Goal: the volume per atom at which AlRu (CsCl type) has a pressure of -8 GPa, within 2 GPa. Calculations with PBE0 in the unnamed plane-wave code. The settings are limited to 12.584, 13.119, 13.655, 13.922 and 14.19 Å³.

Run 1, at 12.584 Å³, gives 7 GPa. Because a smaller volume means a higher pressure and the current value is too high, 13.655 Å³ is tried next. It gives -11 GPa.

Since the target falls between 12.584 Å³ and 13.655 Å³, 13.119 Å³ is tried. It gives -3 GPa. 13.119 Å³ and 13.655 Å³ are neighbouring settings, and the target of -8 GPa falls between their results, yet neither result is within tolerance. The search ends without a match. The closest result is -11 GPa, for 13.655 Å³. Linear interpolation puts the target at about 13.45 Å³.